Finding the shear strain between [1-100] and [0001] that gives Li8PbO6 (R-3) a chosen band gap

Which shear strain between [1-100] and [0001] gives Li8PbO6 (R-3) a band gap of 4.58 eV, within 0.01 eV? We answer this with GLLB-SC calculations in GPAW 26.7.0. The calculations start from crystal structures that PBEsol has already relaxed. We restrict the search to 0, +2.25, +4.5 and +6.75 %, since these are the only settings at which a run is possible.

Our first setting is 0 %. It gives 4.70 eV.

Our first choice is the setting at one end of the range, and the result is too high. Only one side is left to search. We continue with +4.5 %, which gives 4.66 eV.

The last step goes the right way but not far enough, so we move on to +6.75 %. It gives 4.59 eV.

The result matches 4.58 eV within the tolerance, which ends the search.